Which of 14 crystals that contain nitrogen has a band gap of 1.591 eV, within 0.100 eV? The band gap is computed one candidate at a time with PBE+D3(BJ) in CP2K 2026.2. Here are the candidates with their volume per atom, taken from earlier calculations:

```
candidate	volume per atom (Å³)
ZnSiN2 (Pna2_1)	10.36
AlGa3B4As4N4 (P-6m2)	15.58
GaN (wurtzite)	11.67
Al2PN (Pmn2_1)	14.51
Ge2N2O (Cmc2_1)	13.86
BN (wurtzite)	5.89
GaB5PN5 (Cm)	12.00
Al2AsN (P4/mmm)	13.53
Na3PN2O6 (Imm2)	14.25
AlGa2AsN2 (I-4m2)	14.32
LiSnNO (Pca2_1)	13.14
GaInAsN (P3m1)	19.32
In2PN (R3m)	20.62
ZnPbNCl (P3m1)	23.06
```

Earlier results for crystals that contain nitrogen show that a larger volume per atom mostly goes with a smaller band gap, which guides the choice here.

BN goes first and gives a band gap of 5.227 eV.

Too high. A larger volume per atom should help, so AlGa3B4As4N4 (15.58 Å³) comes next and yields 0.000 eV.

Linear estimate: the target sits at a volume per atom near 12.63 Å³. Of the remaining candidates, LiSnNO (13.14 Å³) is closest, giving 1.631 eV.

So this one matches 1.591 eV, and the search ends here.